**Density of TiWO4 (Cmmm) as a function of strain along [100] under uniaxial stress**

Question: at which strain along [100] under uniaxial stress does the density of TiWO4 (Cmmm) reach 7.27 g/cm³, within 0.01 g/cm³? The answer is obtained from PBE calculations in VASP. Calculations are available only at 0, +1.2, +2.4 and +3.6 %.

The search begins at 0 % with a result of 7.38 g/cm³. The result is too high. The next setting, +2.4 %, was taken on the side indicated by the fact that stretching a crystal usually lowers its density. It gave 7.27 g/cm³. This is within the tolerance of the target, and the search ends.